**Finding the strain along [001] under uniaxial stress that gives Fe3Co4Pt (Cmmm) its desired transverse strain**

At which strain along [001] under uniaxial stress does the transverse strain of Fe3Co4Pt (Cmmm) reach -0.441 %, within 0.100 %? Calculations with PBEsol in VASP 6.6.1 are used to answer this question. Within this study, a crystal can be computed at -2.4, -1.2, +1.2 and +2.4 % only.

The search begins at -1.2 %, where the result is 0.501 %. It is well established that a crystal that is stretched in one direction usually shrinks across it. As the current result was too high, the setting +2.4 % was the sensible next choice, and it returned -0.894 %. A straight line through the previous two results meets the target at approximately +1.2 %. Running at the nearest available setting, +1.2 %, gives -0.459 %. This meets the target within the tolerance, and three runs were needed in all.